# Finding the strain along [100] under uniaxial stress that gives Ni2Pd2SiGe3 (Pm) a chosen mean nearest-neighbour distance

Which strain along [100] under uniaxial stress yields a mean nearest-neighbour distance of 2.397 Å (within 0.001 Å) for Ni2Pd2SiGe3 (Pm)? We answer with MACE-MPA-0 calculations in MACE 0.3.16. The set of possible settings consists of -1.5, 0, +1.5 and +3 % and nothing in between.

The search begins at 0 %, which gives 2.399 Å.

We know that stretching a crystal usually moves its atoms apart. With the current value too high, this points to −1.5 %, which yields 2.397 Å. We accept this result, since it falls within the tolerance around the target 2.397 Å. The search ends after two runs.